**Progress on finding the biaxial strain in the (010) plane that gives TaNb3O8 (Pmmm) the wanted mean nearest-neighbour distance**

The question for this part of the work was at what biaxial strain in the (010) plane the mean nearest-neighbour distance of TaNb3O8 (Pmmm) comes to 2.0374 Å, within 0.0020 Å. We answered it with SevenNet-0 calculations in SevenNet. The set of settings we were able to run comprises -1, 0, +1 and +2 % and nothing else.

A first run at 0 % yielded 2.0266 Å. The value obtained so far was too low, and since stretching a crystal usually moves its atoms apart, the search moved to +1 %, which gave 2.0375 Å. This lies within the tolerance, so the search ended here after two runs. The runs suggest, by interpolation, that the precise value of 2.0374 Å would be obtained at around +0.99 %.